### Looking through crystals that contain magnesium for the band gap we are after

Here is the question. Which of these 15 crystals that contain magnesium has a band gap of 2.599 eV, within 0.100 eV? We calculate the band gap one candidate at a time, with PBEsol in ABINIT 10.8.3. Earlier calculations already give the formation energy for each candidate. The table shows them.

| candidate | structure | formation energy (eV/atom) |
|---|---|---|
| LaMg3 | Fm-3m | -0.128 |
| Sr4Mg2P3Cl3 | C2/m | -1.354 |
| MgSnO3 | R-3 | -2.137 |
| MgHgF3 | cubic perovskite | -2.376 |
| MgCuO2 | R-3m | -1.516 |
| SrMgFeH6 | F-43m | -0.414 |
| LuMgScO4 | I4mm | -2.986 |
| MgCdSe2 | P3m1 | -0.892 |
| CaYbMg4 | P-6m2 | -0.094 |
| KMgF3 | cubic perovskite | -3.292 |
| MgZnCd2O4 | R3m | -1.490 |
| NaMg2 | Cmcm | 0.091 |
| Mg3Cd4Te6Se | Cm | -0.596 |
| Mg4AgAu3Sb4 | P-43m | -0.392 |
| MgZn2O3 | P6_3mc | -1.872 |

Earlier results give us a hint for crystals that contain magnesium. Those with a higher formation energy mostly have a smaller band gap. We let this guide the choice.

The first candidate is LaMg3. Its band gap comes out at 0.000 eV.

That is too low. So we want a crystal whose formation energy is lower. We take MgCuO2, with a formation energy of -1.516 eV/atom. It gives 0.000 eV.

The value is below the target. Next comes a crystal with a lower formation energy: LuMgScO4, at -2.986 eV/atom. Its result is 2.664 eV.

This meets 2.599 eV within the tolerance. So the search has found its crystal.